### Which pressure gives the target lattice parameter a for Al3InAs4 (P2/m)

Using VASP with PBEsol, I looked for the pressure at which the lattice parameter a of Al3InAs4 (P2/m) came to 6.12 Å, allowing a deviation of 0.01 Å. I was limited to runs at 0, 2.5, 5 and 7.5 GPa, so no intermediate settings were tried.

Starting at 0 GPa, I got 6.21 Å. Since pressure usually shortens the lattice parameters and the current value was too high, the next run went to 5 GPa. That run gave 6.12 Å. That matched the target of 6.12 Å within the tolerance, so I stopped.